We look for the biaxial strain in the (001) plane that brings the mean nearest-neighbour distance of ZrHfNb2O8 (Pmm2) to 2.074 Å, to within 0.001 Å, calculating with PBE in VASP. The settings available for the runs were 0, +0.75, +1.5 and +2.25 %, and no others.

Our first run is at +0.75 %, and it comes out at 2.059 Å. The value so far is too low. Since stretching a crystal usually moves its atoms apart, the next setting should lie on the side that corrects this, so we try +1.5 %, which gives 2.066 Å. Going by a straight line through the last two runs, the target lies at about +2.36 %. So the next run is at +2.25 %, the nearest possible setting, which gives 2.074 Å. The result is within the tolerance, so the search is complete after three runs in total.